Finding the strain along [11-20] under uniaxial stress at which GaIn3As3P (R3m) reaches the wanted mean nearest-neighbour distance

Goal: the strain along [11-20] under uniaxial stress at which the mean nearest-neighbour distance of GaIn3As3P (R3m) reaches 2.5828 Å, within 0.0007 Å. Calculations with PW91 in SIESTA answer this. At present, runs can be done only at -3, -1.5, 0, +1.5 and +3 %.

The first run, at 0 %, gives 2.5960 Å.

It is known that stretching a crystal usually moves its atoms apart. With the value too high, the next setting is -1.5 %, and it gives 2.5893 Å.

By a straight line through the last two points, the target lies near -3.0 %. At -3 %, the closest available, the result is 2.5831 Å.

That lies within tolerance of the target of 2.5828 Å. The search ends after three runs.

Summary of all runs so far, in the order they were made:

| strain (%) | mean nearest-neighbour distance (Å) |
|---|---|
| 0 | 2.5960 |
| -1.5 | 2.5893 |
| -3 | 2.5831 |